**Search for a target estimated Vickers hardness among crystals that contain aluminium**

Target: an estimated Vickers hardness of 6.1 GPa (tolerance 0.1 GPa) among 9 crystals that contain aluminium. I run PET-OMat-S in UPET 0.3.1 on one candidate after another.

I collect the formation energy of each candidate from earlier calculations in the table below.

| candidate | structure | formation energy (eV/atom) |
|---|---|---|
| AlGa5As5P | Pm | -0.372 |
| Al3GaSb3As | Amm2 | -0.187 |
| Al5GaSb2As4 | Cm | -0.339 |
| Al3GaInP5 | R3m | -0.487 |
| Al4Sb3As | P3m1 | -0.200 |
| Al8GaInP10 | Pm | -0.560 |
| Al3P2N | Cmc2_1 | -0.800 |
| Al3GaInSb5 | Pm | -0.125 |
| Al6As5P | Pm | -0.502 |

For crystals that contain aluminium, earlier results suggest that the estimated Vickers hardness is mostly lower where the formation energy is higher. I pick candidates on that basis.

Run 1 is Al3GaInSb5, giving 3.8 GPa.

That is below the target. I move to a lower formation energy and take Al3GaInP5 (-0.487 eV/atom), which gives 6.6 GPa.

The linear estimate from the last two results is a formation energy of roughly -0.422 eV/atom. The closest remaining candidate is AlGa5As5P, at -0.372 eV/atom. Result: 6.1 GPa.

This crystal meets the target of 6.1 GPa, and the search is over.